### A step-by-step search among crystals of space group P4/mmm that contain oxygen for a target volume per atom

In this example we search among 13 crystals of space group P4/mmm that contain oxygen. The goal is a volume per atom of 13.983 Å³, within 0.200 Å³. We run MACE-MPA-0 calculations in MACE, one candidate after another.

We already know the mean atomic mass of each candidate. They are shown in the table below.

```
candidate	mean atomic mass (u)
Ba2YNbO6	55.2
BaSrCuTeO2	74.7
Li6BrClO2	18.9
Ba4Ti5PbO15	49.4
Nd2HgSnO6	70.4
ZrSnPb2O6	72.0
ScSn2BiO6	58.7
SrAl2SnO6	35.6
Ba2NbCoO6	52.2
Sr2NbPbO6	57.1
RbHf2InO6	65.3
Mg14MnCuO16	22.3
Ba2ScBiO6	62.5
```

Earlier results for crystals of space group P4/mmm that contain oxygen show a trend. Those with a higher mean atomic mass mostly have a larger volume per atom. We use this to guide our choice.

First we calculate RbHf2InO6. The result is 15.365 Å³.

This result is too high. So we pick a crystal with a lower mean atomic mass. We choose Sr2NbPbO6, whose mean atomic mass is 57.1 u. It gives 15.390 Å³.

This step did not help. The result for Sr2NbPbO6 went the wrong way. The mean atomic mass is only a rough guide. So we keep searching. Since the result lies above the target, a crystal with a lower mean atomic mass is taken next: Ba4Ti5PbO15, at 49.4 u, which gives 13.001 Å³.

A linear estimate from the last two results places the target near a mean atomic mass of 52.6 u. The closest remaining candidate is Ba2NbCoO6, at 52.2 u, giving 13.918 Å³.

Here we have found the crystal we were looking for. No more candidates need checking.